This brief records a search among 12 crystals that contain sulfur for a minimum direct gap of 2.3 eV (tolerance 0.1 eV). Each candidate is calculated in turn with the unnamed plane-wave code at the r2SCAN level. The crystal structures had been relaxed beforehand with PBEsol.

Each candidate is listed below together with its known mean atomic mass.

```
candidate	structure	mean atomic mass (u)
Zn2SeS	Cm	60.45
SnCS4	C2/m	43.16
Cd10Se9S	Cm	93.34
CuBiS2	Pnma	84.16
MgZnS2	P-4m2	38.45
Al2CuAgS4	I-4	44.20
Cs4P2S5	Cm	68.54
Zn2CdSe2S	P3m1	72.20
Pb3TeSeS	P3m1	143.37
CrAg6GeS8	Pm	64.27
InS	Pnnm	73.44
Al2GaInS5O	P1	41.48
```

Among crystals that contain sulfur, a higher mean atomic mass has in earlier results mostly gone together with a smaller minimum direct gap. The search makes use of this tendency. The search starts with Pb3TeSeS, and the result is 0.7 eV. The result is too low, so a crystal with a lower mean atomic mass is taken next: CuBiS2, with a mean atomic mass of 84.16 u. It gives 0.9 eV. Since the value falls short of the target, the next candidate has a lower mean atomic mass. This is MgZnS2 (38.45 u), which yields 3.3 eV. On a linear estimate from the last two results, a mean atomic mass of roughly 57.50 u is required. The nearest remaining candidate is Zn2SeS, at 60.45 u, which yields 2.3 eV. With this result inside the tolerance, the crystal is identified and the search stops.